This search looks among 11 crystals that contain cadmium for one whose elastic constant C44 is 5 GPa within 1 GPa, calculating candidates one by one with SevenNet-0 in SevenNet. The candidates and their mean nearest-neighbour distances, known from earlier calculations, are listed below.

```
candidate      structure  mean nearest-neighbour distance (Å)
ZrHfCd2O6         P4/mmm                               2.2247
CdSe         zinc blende                               2.6899
Mg2Cd2TeSe3         P3m1                               2.6477
MgZn4CdO6             R3                               2.0134
MgZnCd2O4         P4/mmm                               2.2922
Cd8Te4SeS3          P3m1                               2.6633
YCdPd              P-62m                               2.8991
Ba4ZnCdSn2          R-3m                               3.6145
ZnCd3Te2Se2         P3m1                               2.6787
CdHgS2              P3m1                               2.5853
MgZn6CdS8          P-42m                               2.3870
```

Previous results for crystals that contain cadmium suggest that their elastic constant C44 mostly falls as the mean nearest-neighbour distance rises, being lower where the mean nearest-neighbour distance is larger. This relation guided which candidates were tried.

The first candidate is CdSe, whose elastic constant C44 comes out as 18 GPa.

The result is above the target, so YCdPd, with a larger mean nearest-neighbour distance of 2.8991 Å, is calculated next and gives 18 GPa.

With the result too high, the search moves to Ba4ZnCdSn2, whose mean nearest-neighbour distance of 3.6145 Å is larger, and obtains 6 GPa.

That places it within the tolerance, and the search concludes after three runs.